# Searching films with (001) faces for a chosen electron affinity

Here we look for a crystal with an electron affinity of 4.394 eV, within 0.100 eV, among 13 films with (001) faces. One candidate at a time is calculated with HSE06@PBE using GPAW. The structures used here were relaxed beforehand with a different method, PBE. The table below collects the band gap for all candidates, known from earlier calculations.

| candidate | crystal structure | film | band gap (eV) |
|---|---|---|---|
| ZnO(001) | rock salt | 13.0 Å | 2.36 |
| Si2SO3(001) | – | 7 Å, S at the surface | 4.14 |
| ZnAs(001) | Pbca | 3.8 Å | 1.60 |
| HfSnO4(001) | P2/c | 10.6 Å | 3.87 |
| ZrHfO4(001) | P2_1 | 15.8 Å | 4.45 |
| AgCl(001) | rock salt | 8.4 Å | 2.60 |
| BiSeCl(001) | Pnma | 15.6 Å | 2.33 |
| MgCdS2(001) | – | 10 Å, Cd at the surface | 1.16 |
| KF(001) | rock salt | 16.3 Å | 7.11 |
| RuP4(001) | P-1 | 18.8 Å | 1.15 |
| AgP2(001) | P2_1/c | 18.1 Å | 0.63 |
| SnF2(001) | P4_12_12 | 6.3 Å | 3.83 |
| CsGaS2(001) | C2/c | 13.8 Å | 3.68 |

Since earlier results for films with (001) faces show that a larger band gap mostly comes with a smaller electron affinity, the band gap gives us a hint about where to look.

1. As a first try, AgP2(001) gives 4.876 eV.
2. Because the result is too high, we choose MgCdS2(001), whose band gap of 1.16 eV is larger. Its result is 4.222 eV.
3. A straight line through the last two results puts the target at a band gap of about 1.02 eV. Among the crystals left, RuP4(001) comes nearest (1.15 eV), and it gives 4.348 eV.

This crystal matches the target, which ends the search after three runs.